**Tuning the uniaxial stress of Al4Pt3Ir (R3) by strain along [0001] under uniaxial stress**

We search for the strain along [0001] under uniaxial stress that brings the uniaxial stress of Al4Pt3Ir (R3) to -2.0 GPa. The tolerance is 0.4 GPa. All runs use PET-MAD-S 1.6 in UPET 0.3.1. Calculations can be done for -2, -1, +1 and +2 % and for no other setting.

A run at +2 % comes first. It gives 4.0 GPa. The value so far is too high. We know that more stretching needs more tensile stress. This points to +1 % as the next setting. It gives 2.1 GPa. A straight line through the two latest points suggests -1.2 %. Running at -1 %, as close as the settings allow, gives -2.0 GPa. This is close enough to the target of -2.0 GPa. The search is complete.